Screening of crystals that contain gallium for a target band gap

A band gap of 0.86 eV, within 0.10 eV, is sought among 11 crystals that contain gallium. For this purpose, the candidates are calculated individually with SIESTA 5.4.2 at the vdW-DF-cx level.

The candidates are listed below together with their mean atomic masses, which are known in advance.

| candidate | structure | mean atomic mass (u) |
|---|---|---|
| SrLaGaO4 | I4mm | 51 |
| GaSe | P6_3/mmc | 74 |
| GaAl3N4 | P3m1 | 26 |
| Sc2GaInO6 | R3 | 37 |
| Ga2TeSe | P-3m1 | 87 |
| GaInN2 | P3m1 | 53 |
| Ga4AsN3 | P-43m | 49 |
| AlGaO3 | R32 | 29 |
| GaSe | R3m | 74 |
| GaInSbAs | R3m | 95 |
| GaInSe2 | P6_3mc | 86 |

Candidates were chosen with reference to earlier results for crystals that contain gallium, which show that a higher mean atomic mass mostly goes with a smaller band gap.

1. A first calculation is performed for Sc2GaInO6 and yields a band gap of 3.02 eV.
2. Since the value is too high, the search moves to a higher mean atomic mass. For GaSe (P6_3/mmc), with 74 u, 0.80 eV is obtained.

As this value lies within the tolerance of the target, the search among the crystals was concluded with this candidate.